### Tuning the mean nearest-neighbour distance of Be (hcp) through the share of Be replaced by Hf

This page records a search for the share of Be replaced by Hf that gives Be (hcp) a mean nearest-neighbour distance of 2.652 Å, within 0.040 Å. All runs were made with PET-OMAD-S in UPET. No settings other than 0, 12.5, 50, 75 and 100 % are accessible for the runs.

A starting run at 75 % yields 2.876 Å. Too high a value is found, but one run does not show the direction. A second run at 12.5 % gives 2.293 Å. Linear estimation from the last two runs points to about 51 %, so 50 % is used as the nearest setting. This yields 2.679 Å. The result lies close enough to the target, and no further runs are needed. In total, three runs were made.